# A search of crystals of three elements for a specified mean nearest-neighbour distance

Using MACE-MPA-0+D3(BJ) in MACE, we compute the mean nearest-neighbour distance of 10 crystals of three elements one by one until a candidate reaches 2.133 Å within 0.040 Å.

All candidates come with a known mean atomic mass, given in the following table.

| candidate | mean atomic mass (u) |
|---|---|
| CsNiCl3 (P6_3/mmc) | 60 |
| ScHO2 (Pnma) | 19 |
| GaIn4Sb5 (Imm2) | 114 |
| GeSnF8 (C2/m) | 34 |
| Si3Ge3N8 (P-6) | 30 |
| Y2CdSe4 (P3m1) | 87 |
| HfSiO4 (Ima2) | 45 |
| Y3NbO7 (Pnma) | 43 |
| Na3VO4 (I-42m) | 23 |
| AlIn2N3 (P3m1) | 50 |

We select candidates using earlier results for crystals of three elements, in which a higher mean atomic mass mostly accompanies a larger mean nearest-neighbour distance. Our first calculation, for GaIn4Sb5, gives 2.757 Å. This is too high, so we turn to a crystal with a lower mean atomic mass: CsNiCl3, with a mean atomic mass of 60 u, gives 2.643 Å. To bring the value down, we move to Si3Ge3N8, which has a lower mean atomic mass (30 u). Its result is 1.763 Å. From a straight line through the two most recent results, the target corresponds to a mean atomic mass of about 43 u. The closest remaining crystal is Y3NbO7 (43 u), with a result of 2.109 Å. This crystal is therefore the one we look for, and the search ends.